### How the biaxial strain in the (100) plane controls the volume per atom of TiMo7 (Cmmm)

Calculations with SevenNet-l3i5 in SevenNet are used to find a biaxial strain in the (100) plane for TiMo7 (Cmmm). At that setting, the volume per atom should equal 15.698 Å³ within 0.020 Å³. Calculations are available only at the following settings: -3, -2, -1 and 0 %.

The first run, at 0 %, gives 15.950 Å³.

The current value is too high. We recall that stretching a crystal usually gives it more volume. This points to −2 % as the next setting, and the calculation gives 15.703 Å³.

That value falls within the tolerance, and the search stops here.